Finding the biaxial strain in the (0001) plane that sets the density of Ge (P6_3/mmc)

Here the biaxial strain in the (0001) plane is varied until the density of Ge (P6_3/mmc) lies within 0.01 g/cm³ of 4.80 g/cm³. Every run uses GFN1-xTB and the program tblite. Only the settings -1.2, 0, +1.2 and +2.4 % can be computed. Intermediate values are not available.

We begin at 0 % and obtain 4.95 g/cm³. Our value is too high at this stage. Since stretching a crystal usually lowers its density, the next setting to try is +1.2 %, and it gives 4.87 g/cm³. A linear estimate from the last two runs puts the target at roughly +2.3 %. The nearest setting we can use is +2.4 %, and there the result is 4.79 g/cm³. This lies within the tolerance, so we are finished after three runs.